Take NaCl (rock salt). We change its biaxial strain in the (001) plane until the in-plane stress is 0.9 GPa, within 0.1 GPa. The calculations are PBEsol, done in GPAW. There are runs at -1.5, -0.75, +0.75 and +1.5 %. Those are the only settings we can use.

The search begins at +0.75 %, which gives 0.5 GPa. The value came out too low. What we know is that more stretching needs more tensile stress. So +1.5 % is the sensible next step. It gives 0.9 GPa. That result falls inside the tolerance. The search ends here, with two runs in total.